Among 8 crystals of space group P4/mmm that contain indium, we look for a density of states near the Fermi level of 0.820 states/eV per atom, allowing 0.020 states/eV per atom. Candidates are calculated one after another with WC in GPAW 26.7.0.

Earlier calculations provide the following mean nearest-neighbour distances for the candidates.

| candidate | mean nearest-neighbour distance (Å) |
|---|---|
| Zr2TiIn | 3.01 |
| LiInO | 2.16 |
| In2SbP | 2.88 |
| Ti2InW | 2.76 |
| LiInSe | 2.65 |
| AlInAs2 | 2.73 |
| TiIn | 2.96 |
| LiInS | 2.52 |

Among crystals of space group P4/mmm that contain indium, a larger mean nearest-neighbour distance has mostly gone with a higher density of states near the Fermi level in earlier results. We use this to pick candidates.

We start with AlInAs2, which gives 0.503 states/eV per atom. The result is below the target. Next is TiIn, with a larger mean nearest-neighbour distance of 2.96 Å, giving 0.820 states/eV per atom. This is the crystal we were after, which completes the search.